# Using the share of Ga replaced by In to reach a target mean nearest-neighbour distance for Ga2S3 (Cc)

Here we want to know what share of Ga replaced by In brings the mean nearest-neighbour distance of Ga2S3 (Cc) to 2.356 Å, within a tolerance of 0.010 Å. Each step is a calculation with PET-OMat-S+D3(BJ) using UPET. Keep in mind that runs can only be done at the following settings: 0, 25, 50, 75 and 100 %.

The first calculation, at 100 %, gives 2.467 Å. With the first run at the end of the range and its value too high, the settings on one side are all that is left. The run with 75 % gives 2.355 Å. Here the result matches the target of 2.356 Å within the tolerance, and the search ends.